Calculations with PBEsol in VASP 6.6.1 are used to find the strain along [111] under uniaxial stress at which InP (zinc blende) has a mean nearest-neighbour distance of 2.535 Å, within 0.001 Å. The set of permitted settings is limited to -2, -1, 0, +1 and +2 %.

The initial run is made at 0 % and gives 2.546 Å.

−1 % is chosen next because the value is too high and stretching a crystal usually moves its atoms apart. The calculation returns 2.535 Å. The target of 2.535 Å is met within the tolerance after two runs.